Target: a band gap of 2.52 eV for InAlN2 (P3m1), within 0.01 eV. The pressure is varied, and each run is calculated with B3LYP in PySCF 2.15.1. All structures had been relaxed with PBE before these calculations. The available settings are limited to 0, 1.5, 3, 4.5 and 6 GPa.

The run at 0 GPa comes first and gives 2.42 eV. With the value of the first run too low at the extreme setting, the search can proceed in one direction only. It continues with 1.5 GPa, giving 2.45 eV. A straight line through the two latest results meets the target near 5.0 GPa, so 4.5 GPa is run next. It gives 2.52 eV. This lies within the tolerance, and the search is complete.